There are 12 crystals that contain cadmium to choose from, and the aim is a bulk modulus of 65.0 GPa, within 3.0 GPa. Each candidate's bulk modulus is computed separately at the LDA level in Quantum ESPRESSO 7.5. The table below lists the volume per atom of each candidate, taken from calculations carried out previously.

| candidate | volume per atom (Å³) |
|---|---|
| CdTe (rock salt) | 25.93 |
| Ti3CdC (Pm-3m) | 14.28 |
| LaCd (CsCl type) | 27.78 |
| CdS (wurtzite) | 23.98 |
| CdS (rock salt) | 19.14 |
| CdO (P4_2/mnm) | 16.30 |
| BaCd3F8 (Pm-3m) | 13.91 |
| ScCd (CsCl type) | 20.24 |
| GaInCdTe4 (I-4) | 31.24 |
| CdSe (zinc blende) | 27.22 |
| CdF2 (fluorite) | 12.47 |
| BeCd2Te2Se (P3m1) | 27.45 |

Which candidate to try is decided with reference to crystals that contain cadmium, for which earlier work shows that a larger volume per atom is mostly accompanied by a lower bulk modulus.

We begin with LaCd, which gives 55.7 GPa. As the result falls short of the target, the next candidate should have a smaller volume per atom. CdTe, with 25.93 Å³, yields 65.5 GPa. The target of 65.0 GPa is matched to within the tolerance, and the search among the crystals stops here.